# Selecting from point defects in crystals that contain nitrogen by defect formation energy

Which of 9 point defects in crystals that contain nitrogen reaches a defect formation energy of 3.8 eV, within 0.2 eV? Each candidate is calculated in turn with PET-OMat-S in UPET 0.3.1. The table below lists the outward shift of the neighbours of every candidate, taken from earlier calculations.

```
candidate,crystal structure,defect,mean outward shift of neighbours (Å)
TiN,NiAs type,"Ti vacancy, cell of 35 atoms",0.09
CrMo3C2N2,P-6m2,"N-on-C antisite, cell of 32 atoms",0.00
Al5GaN6,Cm,"Al vacancy (site 2 of 5), cell of 35 atoms",0.19
TiNbCN,P4/mmm,"Ti-on-Nb antisite, cell of 32 atoms",-0.03
HfN,NiAs type,"N vacancy, cell of 35 atoms",0.02
Zr5HfN6,P-6m2,"Zr vacancy (site 1 of 3), cell of 35 atoms",0.13
Mn2HN,R-3m,"N vacancy, cell of 27 atoms",0.00
AlGa2N3,Imm2,"N vacancy (next to 2 Al and 2 Ga), cell of 29 atoms",-0.02
Ge3Sn3N8,R3,"N vacancy (next to 3 Sn), cell of 27 atoms",-0.18
```

For point defects in crystals that contain nitrogen, earlier results show that a larger outward shift of the neighbours mostly goes with a higher defect formation energy, and this guides the choice.

First, the Ti vacancy in TiN is calculated, giving 0.9 eV.

Since the result is too low, the Al vacancy in Al5GaN6 is taken next, with its larger outward shift of the neighbours of 0.19 Å. It gives 9.4 eV.

A straight line through the last two results puts the target at an outward shift of the neighbours of about 0.12 Å. Of the crystals left, the Zr vacancy in Zr5HfN6 comes nearest, at 0.13 Å, and gives 3.9 eV.

This crystal is therefore the one sought, found after three runs.